## Search among point defects in crystals that contain oxygen for a given change in volume per atom

The aim is to find which of 12 point defects in crystals that contain oxygen has a change in volume per atom of 30.892 %, within 0.500 %. The change in volume per atom is calculated for one candidate at a time with PBE in VASP. The table lists the distance to the site's neighbours of each candidate, taken from earlier calculations.

```
candidate  crystal structure                                                              defect  mean distance to neighbours (Å)
Mg4SiSnO8              F-43m                                                             12.5% P                             2.14
AlGa3O6                   R3                                          Cd-doped, cell of 40 atoms                             2.22
ZnWO4                   P2/c                                          Cu-doped, cell of 24 atoms                             2.12
BiFeO3                   R3c                                          Si-doped, cell of 30 atoms                             1.86
Li2NbSbO6                 R3                                          Pb-doped, cell of 40 atoms                             2.52
Ta2O5                   Cmmm                                                               20% F                             2.22
K2NbBiO6               Fm-3m                                          Ta-doped, cell of 40 atoms                             2.00
TaCrO4                  Cmmm   Sn-doped, −3% biaxial strain in the (001) plane, cell of 24 atoms                             2.06
KLaTi2O6                Amm2                                                             16.7% P                             2.65
HfGeO4                I4_1/a                                          Zr-doped, cell of 24 atoms                             2.22
HfSnO4                  Cmmm  W-doped, +1.6% biaxial strain in the (100) plane, cell of 24 atoms                             2.00
Ti2O               CdI2 type                                                             5.56% V                             2.15
```

For point defects in crystals that contain oxygen, earlier results link a larger distance to the site's neighbours with a larger change in volume per atom in most cases. Candidates are picked on that basis.

1. The first calculation, for Mg4SiSnO8 with 12.5% P, yields a change in volume per atom of 12.047 %.
2. The value falls short of the target, so the search moves to a larger distance to the site's neighbours. KLaTi2O6 with 16.7% P, at 2.65 Å, gives 30.655 %.

The value falls inside the tolerance. This is the crystal the search was for.